Matching a target effective electron mass within crystals of three elements

I want to find which of 11 crystals of three elements has an effective electron mass of 0.42 mₑ, within 0.01 mₑ. I calculate the effective electron mass one candidate at a time with PBE+D3(BJ) in PySCF 2.15.1. The geometries come from an earlier relaxation with PBEsol.

I list the band gap of each candidate here, as known from earlier calculations.

```
candidate,structure,band gap (eV)
In4AsP3,Cm,0.3
GaAl3As4,P-4m2,1.5
AlBN2,P-4m2,3.1
Li8SeO3,Pm-3m,2.8
Cs2IBr,P4/mmm,4.1
Al4SbAs3,P-43m,0.8
BaSeS,Cc,0.9
Cs2IBr,Pmmm,3.8
Ba4SeS3,Pm-3m,2.1
Al3GaSb4,P-4m2,0.8
Li8Se3O,Pm-3m,2.5
```

Among crystals of three elements, a larger band gap has mostly gone with a larger effective electron mass in earlier results, so I let that guide which candidate to try.

1. For Al3GaSb4, the first candidate, I get 0.14 mₑ.
2. That is too low, so I take a crystal with a larger band gap: AlBN2, with 3.1 eV. It gives 0.42 mₑ.

This crystal meets the target within the tolerance, and I stopped after two runs.